## Matching a target band gap within crystals that contain tin

Which of 11 crystals that contain tin has a band gap of 3.387 eV, within 0.100 eV? I calculate the band gap one candidate at a time with PBE in SIESTA 5.4.2. All calculations start from structures relaxed with PBEsol.

The mean atomic mass is already known for each candidate, as listed below.

<table>
<tr><th>candidate</th><th>mean atomic mass (u)</th></tr>
<tr><td>Sr2ZrSnO6 (Amm2)</td><td>48</td></tr>
<tr><td>SnCO4 (C2/m)</td><td>32</td></tr>
<tr><td>CoAg5Pd3Sn3 (P3m1)</td><td>106</td></tr>
<tr><td>FeRu2Sn (Heusler)</td><td>94</td></tr>
<tr><td>Ca2HfSnO6 (P4/mmm)</td><td>47</td></tr>
<tr><td>BaSnO3 (cubic perovskite)</td><td>61</td></tr>
<tr><td>TiSi3Sn2O12 (P2)</td><td>31</td></tr>
<tr><td>Si10Ge5Sn (P1)</td><td>48</td></tr>
<tr><td>ZnIrRuSn (P4mm)</td><td>119</td></tr>
<tr><td>Rh2IrSn (I4/mmm)</td><td>129</td></tr>
<tr><td>NiAg2Sn (Pmn2_1)</td><td>98</td></tr>
</table>

Within crystals that contain tin, earlier results link a higher mean atomic mass to a smaller band gap in most cases. I let this steer the search.

1. I start with Si10Ge5Sn, which gives 0.491 eV.
2. That is too low, so I turn to a crystal with a lower mean atomic mass: TiSi3Sn2O12, at 31 u. It gives 3.451 eV.

The result is close enough to 3.387 eV. I take this crystal as the answer.